We are looking for a crystal with a volume per atom of 15.201 Å³, within 0.400 Å³, among 11 crystals that contain zirconium. The volume per atom of each candidate is calculated with PBE in Quantum ESPRESSO, one by one.

The mean atomic mass of every candidate is already known:

```
candidate           mean atomic mass (u)
ZrNiMoSi2 (I-4m2)                  60.41
SrZrO3 (Amm2)                      45.37
Sc4ZrTi2O12 (R-3)                  29.41
Zr6Ga2Ag (P-62m)                   88.30
ZrSiO4 (P-42_1m)                   30.55
Zr4AlN3 (P6_3/mmc)                 54.24
Zr2In3Au3 (P-4m2)                 139.73
ZrHfSi4 (F222)                     63.68
ZrO2 (P4_2/nmc)                    41.07
Ca2ZrSnO6 (Fm-3m)                  38.61
ZrHfTiGeO8 (Pmmm)                  43.18
```

Previous results give us a rule of thumb for crystals that contain zirconium. When their mean atomic mass is higher, their volume per atom is mostly larger too, and this guides the choice.

Sc4ZrTi2O12 goes first, and its volume per atom comes out at 11.461 Å³.

The result is below the target, so we turn to a crystal with a higher mean atomic mass, namely ZrNiMoSi2 (60.41 u), which gives 15.422 Å³.

This is the crystal we were looking for.